At which pressure does the shortest interatomic distance of GaAs (Pa-3) come to 2.429 Å, within 0.002 Å? We run PBEsol calculations in the unnamed code to find out. We restrict the search to -2, -1, 0, 0.3, 0.7, 1.5, 3, 5, 7.5 and 10 GPa, since the setup allows runs at these settings only.

We begin with a run at 0 GPa, which gives 2.425 Å.
The current value is too low, and pressure usually brings the atoms closer together. The next run therefore uses -1 GPa and returns 2.430 Å.
The run at -1 GPa gives 2.430 Å and meets the target of 2.429 Å. The search takes two runs.
An interpolation between the runs puts the exact value of 2.429 Å at about -0.800 GPa.